The aim is to find the share of In replaced by Ga at which ScIn3O6 (R3) has a formation energy of −2.37 eV/atom, to within 0.01 eV/atom. I use PBEsol in SIESTA. I can run calculations only at the following settings: 0, 33.3, 66.7 and 100 %.

I start at 100 % and obtain −2.45 eV/atom.

My first run used the setting at one end of the range, and its result came out too low. That leaves only settings on one side, so I ran 66.7 % next, which gives −2.37 eV/atom. This result lies within the tolerance of the target, and I stop after two runs.